# Biaxial strain in the (0001) plane needed for the target in-plane stress of ZnGeO3 (R-3)

The task is to find the biaxial strain in the (0001) plane giving ZnGeO3 (R-3) an in-plane stress of 7.60 GPa, to within 1.00 GPa. Runs are done with rigid-ion Morse in LAMMPS. Runs are possible only at -2.4, -1.2, +1.2 and +2.4 %.

At +2.4 %, the first run gives 10.80 GPa.
So far the result is too high, and more stretching needs more tensile stress. The search therefore moves to -1.2 %, giving -6.11 GPa.
By a straight line through the last two points, the target lies near +1.7 %. At +1.2 %, the closest available, the result is 5.61 GPa.
The search ends without a match. Between the neighbouring settings +1.2 % and +2.4 % the result crosses 7.60 GPa, but neither falls within tolerance. +1.2 % comes closest, with 5.61 GPa, and a straight line between the two gives about +1.7 %.